At which share of As replaced by P does the maximum zone-centre vibration frequency of InAs (zinc blende) reach 329.83 cm⁻¹, within 0.20 cm⁻¹? GFN1-xTB calculations in tblite answer this. The answer is limited to the computed settings, which are 0, 25, 50, 75 and 100 %.

At 100 %, the starting point, the result is 330.41 cm⁻¹. A value above the target at the end of the range leaves only one direction open. The run with 50 % comes next and gives 326.35 cm⁻¹. Runs at 50 % and 100 % bracket the target. A run at 75 % gives 329.93 cm⁻¹. The result lies within the tolerance, and the search stops here.